## Finding the biaxial strain in the (100) plane that gives ZrO2 (Pca2_1) a chosen density

Sought: the biaxial strain in the (100) plane at which ZrO2 (Pca2_1) has a density of 5.887 g/cm³, within 0.010 g/cm³. Calculations with PET-MAD-S 1.6+D3(BJ) in UPET 0.3.1. The available settings are limited to 0, +1, +2 and +3 %.

Starting at 0 %, the result is 6.049 g/cm³.

The result is too high, and stretching a crystal usually lowers its density. The search therefore continues with +1 %, giving 5.971 g/cm³.

A straight line through the last two results points to about +2.1 %. The nearest setting, +2 %, gives 5.893 g/cm³.

The search is complete after three runs, as this result lies within tolerance.